The question is at which share of Zr replaced by Ti the lattice parameter b of Zr2HfCN2 (I4mm) reaches 4.41 Å, within 0.02 Å. Calculations with PET-OMat-S in UPET answer it. The set of accessible settings is limited to 0, 25, 50, 75 and 100 %.

The first setting is 100 %. It yields 4.38 Å. The first run used a setting at one end of the range. Its result was too low. Only settings on one side now remain. The next run uses 50 %. It gives 4.50 Å.

The target lies between the results at 50 % and 100 %. The next run is at 75 %, between the two. It gives 4.46 Å. Between 75 % and 100 % there is no further setting. Their results enclose the target of 4.41 Å. Each result is outside the tolerance. The nearest is 100 %. It gives 4.38 Å. The target would be reached at about 91 % on a straight line.